**Searching crystals of space group R-3m for a set longitudinal speed of sound**

Among 11 crystals of space group R-3m, the aim was a longitudinal speed of sound of 5.2 km/s to within 0.2 km/s. Each candidate was calculated in turn with PBEsol in Quantum ESPRESSO 7.5.

Below is the mean atomic mass of each candidate, which was known before the search.

```
candidate  mean atomic mass (u)
Pb2SeS                    131.4
Ti2CO                      30.9
Ba2PI                     108.1
TiTaC2                     63.2
Cs2ClF                     80.1
SiGe                       50.4
NaYO2                      36.0
MgGeO2                     32.2
KInS2                      54.5
NaInSe2                    73.9
KAsS2                      44.5
```

Among crystals of space group R-3m, earlier results had shown that the longitudinal speed of sound was mostly lower where the mean atomic mass was higher. We used this to pick candidates. The first candidate was Ba2PI, with a longitudinal speed of sound of 3.3 km/s. This was too low, so the next candidate had a lower mean atomic mass: Cs2ClF, at 80.1 u. It gave 2.7 km/s. For Cs2ClF, the value went the wrong way, which showed that the mean atomic mass was not the only factor. We carried on. To bring the value up, we picked KAsS2, with a lower mean atomic mass of 44.5 u, and obtained 5.3 km/s. With this result the crystal was identified, and the search was complete.